### Search among crystals with the half-Heusler structure for a target minimum direct gap

The search concerns 8 crystals with the half-Heusler structure, of which one with a minimum direct gap of 1.786 eV (within 0.100 eV) is wanted. Each minimum direct gap is calculated separately with PBE in VASP.

For each candidate, the formation energy from earlier calculations is shown in the table.

```json
[
  {"candidate": "RbNaSe", "formation energy (eV/atom)": -0.970},
  {"candidate": "ZrCoSb", "formation energy (eV/atom)": -0.764},
  {"candidate": "CaMgGe", "formation energy (eV/atom)": -0.495},
  {"candidate": "LaOF", "formation energy (eV/atom)": -3.828},
  {"candidate": "TiCoSb", "formation energy (eV/atom)": -0.659},
  {"candidate": "NbFeSb", "formation energy (eV/atom)": -0.355},
  {"candidate": "ScAuGe", "formation energy (eV/atom)": -0.705},
  {"candidate": "CaHF", "formation energy (eV/atom)": -2.225}
]
```

The choice is guided by earlier results for crystals with the half-Heusler structure, in which those with a higher formation energy mostly have a smaller minimum direct gap.

As the first candidate, ScAuGe is calculated, and its minimum direct gap comes out as 0.555 eV.

The value lies below the target. The next candidate, RbNaSe, has a lower formation energy (−0.970 eV/atom) and yields 1.895 eV.

Linear estimation from the last two results gives a formation energy of about −0.948 eV/atom. The nearest remaining candidate, ZrCoSb (−0.764 eV/atom), is calculated and gives 1.733 eV.

This crystal matches the target of 1.786 eV, and the search is stopped.